Which of 15 crystals of three elements has an effective electron mass of 0.49 mₑ, within 0.04 mₑ? The effective electron mass is calculated with PBEsol+D3 in GPAW 26.7.0, one candidate at a time. All crystal structures had first been relaxed with PBE+D3(BJ).

From previous calculations, the band gap of each candidate is as follows.

| candidate | band gap (eV) |
|---|---|
| Ga3SeS2 (C2/m) | 1.122 |
| InBiSe3 (P2_1/m) | 0.314 |
| Al2SeS (P-6m2) | 1.171 |
| As4P3Cl3 (Pc) | 0.677 |
| SbI3F8 (P-1) | 1.494 |
| Al4Se3S (P3m1) | 1.141 |
| ZnSnO2 (P4mm) | 1.377 |
| LiAuI4 (P2_1/c) | 0.401 |
| MgSnO2 (P4mm) | 1.437 |
| As5P3O12 (P1) | 2.860 |
| AlBN2 (P-3m1) | 2.104 |
| Bi3As5O12 (P1) | 2.575 |
| Al8Se5S3 (P3m1) | 1.112 |
| ZnI2O6 (P3) | 2.834 |
| SnPbI4 (P2/m) | 1.780 |

Past results for crystals of three elements: where the band gap is larger, the effective electron mass is mostly larger too. Choosing candidates on that basis.

1. The first crystal calculated is Al8Se5S3, giving 0.64 mₑ.
2. Since the last result is too high, tried As4P3Cl3 (a smaller band gap, 0.677 eV) and got 0.52 mₑ.

Match found: this is the crystal that was looked for. Search closed.